To see where the volume per atom of TiN (rock salt) comes to 9.365 Å³ within 0.010 Å³, I varied the strain along [001] under uniaxial stress and calculated each case with PBEsol in VASP 6.6.1. Runs are possible only at -2, -1, 0, +1 and +2 %.

I started at +2 % and got 9.433 Å³. The value so far was too high. Since stretching a crystal usually gives it more volume, I knew which side to go to, and the next run at 0 % gave 9.303 Å³. The last two runs, joined by a straight line, point to about +1.0 %. I went with +1 %, the closest I could do, which gave 9.368 Å³. Close enough to the target, so I stopped here.